Which of 12 crystals of space group P-31m has a formation energy of -1.439 eV/atom, within 0.070 eV/atom? The formation energy is calculated with MACE-MPA-0 in MACE, one candidate at a time. The mean nearest-neighbour distance of each candidate is known from earlier calculations and is listed below.

```
candidate,mean nearest-neighbour distance (Å)
BaCaSb4O12,2.08
CdAs2O6,1.92
AlGaIn2O4,2.06
CuAuSn2,2.73
Al5GaAg6O12,2.00
HgAs2O6,1.93
AlIn5Ag6O12,2.10
AuPdSn2,2.80
MgNi5Te6,2.69
TiCr2Mo3N6,2.10
HfW5N6,2.19
NiAuSn2,2.69
```

Among crystals of space group P-31m, those with a larger mean nearest-neighbour distance have mostly had a higher formation energy in earlier results, and the search uses this as a guide.

Candidate 1 is TiCr2Mo3N6, and the result is -0.648 eV/atom. This is above the target, so the next candidate has a smaller mean nearest-neighbour distance: CdAs2O6, with a mean nearest-neighbour distance of 1.92 Å. It gives -1.418 eV/atom. This lies inside the tolerance, which identifies this crystal as the one sought.